The question is which of 10 crystals that contain lead has an effective electron mass of 0.190 mₑ, within 0.030 mₑ. The effective electron mass is calculated with mBJ in VASP, one candidate at a time. The geometries come from a prior relaxation with r2SCAN+rVV10.

Input data: the band gap of each candidate, from earlier calculations.

```
candidate         band gap (eV)
HgPbSe2 (Cm)               1.12
MgPbSe2 (Cm)               1.18
NbPb2BiO6 (Pmm2)           2.23
SnPb5O8 (P-1)              3.01
ZnPbSe2 (Cm)               1.16
CdPbSe2 (Cm)               0.74
GeSnPb2F8 (P4mm)           4.33
SnPb2O4 (P1)               2.43
Pb3O4 (P2_1/c)             2.50
PbS (Cmcm)                 1.63
```

For crystals that contain lead, earlier results link the band gap to the effective electron mass. A larger band gap mostly means a larger effective electron mass. Candidates are chosen accordingly.

The first candidate is SnPb5O8. Its effective electron mass comes out as 1.041 mₑ. The last result is too high. A crystal with a smaller band gap is next. This is ZnPbSe2, with a band gap of 1.16 eV. It gives 0.206 mₑ. This crystal is the one sought. The search ends after two runs.